Which of 11 crystals of three elements has an elastic constant C13 of 94.97 GPa, within 6.00 GPa? We answer this one candidate at a time. Each calculation uses PBEsol in VASP. Earlier calculations give the volume per atom of each candidate. The table lists these values.

| candidate | volume per atom (Å³) |
|---|---|
| Sc3C2F (P-3m1) | 12.89 |
| Ti2TaW3 (P3m1) | 15.99 |
| YPd2Si2 (I4/mmm) | 16.63 |
| TiSnO3 (P4mm) | 12.93 |
| LuGaIn2 (P4/mmm) | 21.42 |
| Cs2HgF4 (I4/mmm) | 22.09 |
| Rb2PtGe2 (P-3m1) | 41.01 |
| CdSnS2 (R-3m) | 21.79 |
| Ni3Pb2S2 (R-3m) | 17.19 |
| KAgO (I4/mmm) | 21.62 |
| AlCuIr2 (P4/mmm) | 13.04 |

The choice rests on earlier results for crystals of three elements. There, a larger volume per atom mostly comes with a lower elastic constant C13.

We start with LuGaIn2. The result is 52.80 GPa. The value is too low. We choose Ti2TaW3, whose volume per atom is smaller, at 15.99 Å³. It returns 166.68 GPa. Too high. The next candidate needs a larger volume per atom. We take Ni3Pb2S2, at 17.19 Å³. The result is 54.17 GPa. The value falls short of the target. We pick a smaller volume per atom. YPd2Si2 has 16.63 Å³ and yields 128.63 GPa. Conclusion: the search finds no crystal. The target is 94.97 GPa. By the results and the search rule, this requires a volume per atom between 16.63 Å³ and 17.19 Å³. No untried candidate has a volume per atom in that range. YPd2Si2 came closest, with 128.63 GPa.